Using PBEsol in GPAW, runs at several settings of the pressure are made until the volume per atom of Si2GeO6 (C222) lies within 0.1 Å³ of 14.5 Å³. Calculations are available only at 0, 3, 6 and 9 GPa.

We start at 0 GPa, which gives 14.9 Å³.

So far the value is too high. The next setting, 6 GPa, is chosen on the side indicated by the fact that pressure lowers the volume per atom, and it gives 14.1 Å³.

Drawing a straight line through the last two results gives about 3.0 GPa for the target. We use 3 GPa, the nearest available setting, and obtain 14.5 Å³.

This meets the target of 14.5 Å³ within the tolerance, and no further runs are needed.

Each run described above appears in the table below, in the order in which it was made.

```
pressure (GPa)  volume per atom (Å³)
0                               14.9
6                               14.1
3                               14.5
```